Our task is to find, among 13 crystals of space group Pm, a crystal whose mean nearest-neighbour distance equals 2.4428 Å within 0.0200 Å. Calculations with PET-OMat-S in UPET 0.3.1 are carried out for one candidate at a time.

For all candidates, the mean atomic mass is known in advance. The values are as follows.

| candidate | mean atomic mass (u) |
|---|---|
| Fe3NiSbAs7 | 73 |
| Pt4SiGe3 | 128 |
| La2ScFeO6 | 47 |
| Mg3Zn5Se7S | 62 |
| TaCo3Ni3Mo | 79 |
| MgZn2CdO4 | 41 |
| Al4Ga4AsN7 | 35 |
| Co4Ni4Si3Ge | 52 |
| PtRu3Si3Ge | 82 |
| Pb8TeSe3S4 | 134 |
| Ga6In6SbAs2P9 | 69 |
| GaInAsN | 68 |
| In8As3N5 | 76 |

For crystals of space group Pm, earlier results indicate that the mean nearest-neighbour distance is mostly larger where the mean atomic mass is higher. The choice of candidate is guided accordingly.

1. The first calculation, for MgZn2CdO4, yields a mean nearest-neighbour distance of 2.0201 Å.
2. As the result is too low, we proceed to PtRu3Si3Ge, whose mean atomic mass of 82 u is higher. The calculation gives 2.4454 Å.

The result matches the target of 2.4428 Å within the tolerance, so this is the crystal we were looking for.